Among 12 crystals of space group F-43m that contain oxygen, we seek one with an effective electron mass of 0.24 mₑ ± 0.02 mₑ, computing candidates in turn with r2SCAN using VASP 6.6.1. The calculations use structures previously relaxed with PBEsol.

From earlier calculations, the candidates have the following band gaps:

| candidate | band gap (eV) |
|---|---|
| Li5SbO | 1.37 |
| HgSO4 | 2.31 |
| SnSiO4 | 3.70 |
| MgZnAl4O8 | 5.22 |
| HfGeO4 | 5.12 |
| BaSrZrTiO6 | 2.85 |
| Li5PO | 1.28 |
| CaScPbBiO6 | 2.71 |
| CaMgCr4O8 | 2.09 |
| BaNaTiBiO6 | 1.03 |
| KSrHfBiO6 | 2.05 |
| HfZn4SnO8 | 1.63 |

Among crystals of space group F-43m that contain oxygen, a larger band gap has mostly gone with a larger effective electron mass in earlier results, and this guides the search.

1. The first candidate, KSrHfBiO6, gives 0.37 mₑ.
2. This is too high, so a crystal with a smaller band gap follows: Li5PO (1.28 eV), giving 0.23 mₑ.

This crystal fulfils the requirement, and the search is complete after two runs.